This search looks among 12 crystals of space group P-4m2 for one whose band gap is 1.52 eV within 0.08 eV, calculating candidates one by one with rSCAN in GPAW. All structures had previously been relaxed with PBEsol, a different method from the one used for the properties.

For each candidate, the mean atomic mass is already available, as shown in the following table.

| candidate | mean atomic mass (u) |
|---|---|
| TiAlTlAs2 | 85.81 |
| LuNbO4 | 55.31 |
| LaNbO4 | 49.30 |
| In2SbAs | 106.58 |
| ScNbO4 | 33.64 |
| Si2GeC | 35.20 |
| YNbO4 | 40.97 |
| AlInAs2 | 72.91 |
| InNiSb2 | 104.26 |
| AlGaIn2P4 | 56.28 |
| HfSnS4 | 70.91 |
| Ga2AsP | 61.34 |

For crystals of space group P-4m2, earlier results indicate that the band gap is mostly smaller where the mean atomic mass is higher, and the search made use of this.

Starting with LaNbO4, the calculated band gap is 1.75 eV.

To bring the result down, we choose a crystal with a higher mean atomic mass, LuNbO4 at 55.31 u, which gives 1.66 eV.

A straight line through the last two results puts the target at a mean atomic mass of about 64.66 u. Of the remaining candidates, Ga2AsP comes closest (61.34 u), and it gives 1.54 eV.

The search thus ends with this crystal as the one that was sought.